Using LAMMPS with rigid-ion Morse, we search for the strain along [100] under uniaxial stress at which the transverse strain of MgZn5O6 (P-4m2) equals −0.577 % to within 0.060 %. The settings open to us are limited to -1.5, -0.75, +0.75 and +1.5 %, so only these can be considered.

The first run, at +0.75 %, gives −0.289 %. We know that a crystal that is stretched in one direction usually shrinks across it. With the current value too high, this points to +1.5 % as the next setting, and the run there gives −0.596 %. The result is within the tolerance of the target value, so no further runs are needed. In total the search took two runs. If we interpolate between the runs, the value −0.577 % itself lies at about +1.454 %.